To find the share of Hf replaced by Si at which HfO2 (rutile) has a volume per atom of 12.5 Å³ (within 0.2 Å³), I did a series of r2SCAN runs with VASP 6.6.1. The set-up only allows runs at 0, 25, 50, 75 and 100 %, so I can't check any intermediate values.

A first calculation at 50 % came out at 10.1 Å³.

That is below the target. To see which way the value moves, a second run was needed, and at 75 % it gave 9.0 Å³.

The result got worse rather than better, so I tried the opposite direction with a run at 25 %, which gave 11.2 Å³.

The last step helped but fell short, so the next run went further, to 0 %. The result was 12.4 Å³.

That falls within the tolerance, so no further runs were needed.